# Biaxial strain in the (0001) plane as a handle on the density of TiO (P-62m)

For TiO (P-62m), we want the biaxial strain in the (0001) plane that gives a density of 5.355 g/cm³ within 0.010 g/cm³. Calculations with HSE06 in the unnamed code settle this. We can run the calculations at -1.5, -0.75, 0, +0.75 and +1.5 %, and at no other settings.

The search begins with a run at +0.75 %, which gives 5.197 g/cm³. So far the result is too low, and stretching a crystal usually lowers its density. That points to -0.75 % as the next setting. It gives 5.302 g/cm³. A straight line through the last two runs reaches the target at about -1.51 %. The nearest available setting is -1.5 %, which gives 5.350 g/cm³. That is within the tolerance, which ends the search after three runs.